Calculations with r2SCAN in the unnamed code are made, candidate by candidate, to find which of 11 crystals of space group Pmm2 reaches an estimated Vickers hardness of 7.24 GPa within 0.20 GPa. Earlier calculations give the bulk modulus of every candidate, as listed in the following table.

```
candidate      bulk modulus (GPa)
Si7C                          109
Si7Ge                          94
GaIn5N6                       145
GaInAsP                        70
Al5InP6                        87
Al5InAs6                       73
In6Sb3AsP2                     52
AlGaSbP                        68
Ga6Sb3AsP2                     65
Si7Sn                          87
Al3In3Sb2AsP3                  64
```

A trend is known from earlier results for crystals of space group Pmm2: a higher bulk modulus mostly goes with a higher estimated Vickers hardness. It is applied here to guide the choice.

1. A value of 11.97 GPa is calculated for the first candidate, Si7C.
2. A lower bulk modulus is sought because the last value is too high. The candidate In6Sb3AsP2 (52 GPa) is taken and gives 3.89 GPa.
3. A straight-line estimate through the last two results gives a bulk modulus of about 76 GPa. The nearest remaining candidate, Al5InAs6 at 73 GPa, yields 6.32 GPa.
4. A higher bulk modulus is sought because the last value is too low. The candidate Al5InP6 (87 GPa) is taken and gives 7.29 GPa.

The target of 7.24 GPa is met, so this is the crystal that was looked for.